### Which of the films with (110) faces that contain antimony has the wanted work function: work so far

Which of the 9 films with (110) faces that contain antimony reaches a work function of 4.002 eV, within 0.040 eV? We answer this by calculating candidates one at a time with PBE in GPAW.

The table below lists the mean nearest-neighbour distance of each candidate, taken from earlier calculations.

```
candidate          crystal structure                     film  mean nearest-neighbour distance (Å)
BSb(110)                 zinc blende                    5.6 Å                                2.249
Mn3Pt5Re2Sb5(110)                  –  11 Å, Re at the surface                                2.646
B2SbN(110)                         –    8 Å, N at the surface                                1.732
MnPtSb(110)                        –  11 Å, Mn at the surface                                2.642
Mn3Cu2Pt5Sb5(110)                  –  11 Å, Cu at the surface                                2.613
SnSb(110)                     P4/mmm                    8.7 Å                                2.941
MnNiSb(110)             half-Heusler                    4.2 Å                                2.431
Sc2Mn3Pt5Sb5(110)                  –  11 Å, Sc at the surface                                2.662
Ga2BiSb(110)                   I-42d                    6.7 Å                                2.711
```

A useful guide comes from earlier results for films with (110) faces that contain antimony: where the mean nearest-neighbour distance is larger, the work function is mostly smaller. Our first calculation was for BSb(110). Its work function is 5.092 eV. The target lies lower, so we went to a crystal with a larger mean nearest-neighbour distance: SnSb(110), at 2.941 Å, which gives 3.977 eV. This crystal is the one we were looking for, so the search stops here.